The aim is to identify, among 10 crystals of space group Pnma that contain selenium, a crystal with a band gap within 0.05 eV of 2.24 eV. The band gap is obtained with r2SCAN in the unnamed plane-wave code for a single candidate at a time. Earlier calculations provide the mean nearest-neighbour distance for every candidate. These values are given in the following table.

| candidate | mean nearest-neighbour distance (Å) |
|---|---|
| As2Se3 | 2.42 |
| Sb2Se3 | 2.63 |
| BiAsSe | 2.68 |
| TiSe | 2.53 |
| SnSeO5 | 1.71 |
| CuPSe | 2.23 |
| LaLuSe3 | 2.81 |
| Bi2Se3 | 2.77 |
| BaZrSe3 | 2.79 |
| LaInSe3 | 2.77 |

Within crystals of space group Pnma that contain selenium, earlier calculations show that a larger band gap mostly accompanies a larger mean nearest-neighbour distance. Candidates are chosen with this in mind.

The first calculation concerns CuPSe, and the result is 0.00 eV. A larger mean nearest-neighbour distance is called for, as the last value was too low. For LaLuSe3, with a mean nearest-neighbour distance of 2.81 Å, the calculation gives 2.21 eV. The search thus ends with this crystal, whose value matches the target of 2.24 eV within the tolerance.